# Finding the biaxial strain in the plane normal to [001] at which Sn (diamond) reaches a wanted volume per atom

This search targets a volume per atom of 34.32 Å³ (within 0.04 Å³) for Sn (diamond), varying the biaxial strain in the plane normal to [001]. All runs use r2SCAN in the unnamed code. Runs can be performed at -3, -2.5, -2, -1.5, -1, -0.5 and 0 %, but not at any intermediate setting.

A first run at 0 % gives 35.39 Å³. The result so far is too high. Since stretching a crystal usually gives it more volume, we move to -1.5 %, which gives 34.82 Å³. By a linear estimate the target lies near -2.82 %. The nearest setting we can use is -3 %, which gives 34.23 Å³. The target lies between the results at -3 % and -1.5 %, so we try -2 % in between, which gives 34.63 Å³. We narrow the range between -3 % and -2 % with a run at -2.5 %, which gives 34.43 Å³. No available setting meets the tolerance. The neighbours -3 % and -2.5 % bracket the target of 34.32 Å³, and -3 % comes closest at 34.23 Å³. Linear interpolation puts the target near -2.77 %.

Below is a summary of every run so far, listed in the order they were done.

```
strain (%)  volume per atom (Å³)
0                          35.39
-1.5                       34.82
-3                         34.23
-2                         34.63
-2.5                       34.43
```